PBE calculations in VASP locate the biaxial strain in the (110) plane that gives LaInAg2 (Heusler) a mean nearest-neighbour distance of 3.095 Å, within 0.002 Å. We can run calculations only at 0, +0.75, +1.5 and +2.25 %.

Starting at 0 %, the result is 3.139 Å.

The search opens at the extreme end of the range, and the result there is too high. That leaves settings on one side only. We run +0.75 % next and obtain 3.124 Å.

The straight line through the two latest runs hits the target at about +2.20 %. We take +2.25 %, the nearest setting, and obtain 3.095 Å.

That meets the target of 3.095 Å within the tolerance, and the search stops.